The task: find the pressure at which TiPd4Ge (P-6m2) has a density of 10.63 g/cm³, to within 0.03 g/cm³. We compute with PBEsol in GPAW. The set of possible settings consists of 0, 3, 6 and 9 GPa and nothing in between.

At 3 GPa, the first calculation yields 10.40 g/cm³. We know that pressure raises the density. With the current value too low, this points to 9 GPa, which yields 10.69 g/cm³. The target lies between the results at 3 GPa and 9 GPa, so we run at 6 GPa, between them. It gives 10.55 g/cm³. No available setting meets the tolerance. The neighbours 6 GPa and 9 GPa bracket the target 10.63 g/cm³, and 9 GPa comes closest with 10.69 g/cm³. Linear interpolation between them puts the target at about 7.7 GPa.